For Mo4SeS7 (P3m1) I wanted the pressure at which the volume per atom reaches 18.06 Å³, within 0.04 Å³. I searched for it with MACE-MPA-0+D3(BJ) calculations in MACE 0.3.16. The settings are limited to 0, 1, 2, 3 and 4 GPa, so any run has to use one of them.

At 4 GPa, the first run gave 17.21 Å³.

At this point the result was too low. It is known that pressure lowers the volume per atom, and that told me which side to search on. The next setting was 2 GPa, with a result of 17.56 Å³.

The last two runs put the target at about -0.9 GPa on a straight line. At 0 GPa, the nearest available setting, I got 18.03 Å³.

Since this lies within the tolerance, no further runs were needed. The search took three runs in total.